### Screening crystals of space group Fm-3m for a target maximum zone-centre phonon frequency without LO shift

Among 14 crystals of space group Fm-3m, I look for one whose maximum zone-centre phonon frequency without LO shift is 464.7 cm⁻¹ within 20.0 cm⁻¹. Each candidate gets its own SevenNet-l3i5 calculation in SevenNet 0.13.0.

From earlier calculations I already have the mean nearest-neighbour distance for every candidate:

```
candidate  mean nearest-neighbour distance (Å)
BaLaRu2O6                                 2.18
TiRh7                                     2.72
RbKCd2F6                                  2.43
LaScAl2O6                                 2.02
AlPb2BiO6                                 2.13
ThB12                                     1.83
Fe3Si                                     2.43
CaAsO3                                    2.06
NbFe3                                     2.56
Ba2TiRuO6                                 2.18
SnAsO3                                    2.09
Ca2TiMnO6                                 2.06
LaMg2NbO6                                 2.23
MgGe2TeO6                                 2.09
```

For crystals of space group Fm-3m, earlier results link a larger mean nearest-neighbour distance to a lower value of maximum zone-centre phonon frequency without LO shift in most cases. I pick candidates with this in mind. I start with BaLaRu2O6, which gives 600.3 cm⁻¹. Above the target. A crystal with a larger mean nearest-neighbour distance comes next, LaMg2NbO6 with 2.23 Å, giving 821.0 cm⁻¹. The rule of thumb fails for LaMg2NbO6: its result is further from the target. So the mean nearest-neighbour distance does not settle it, and I keep searching. Since the value is above the target, a crystal with a larger mean nearest-neighbour distance is chosen next. This is NbFe3, at 2.56 Å, and it gives 253.1 cm⁻¹. Too low, so I move to a smaller mean nearest-neighbour distance and pick RbKCd2F6 (2.43 Å). The result is 475.9 cm⁻¹. The result lies within the tolerance, so this crystal is the one sought.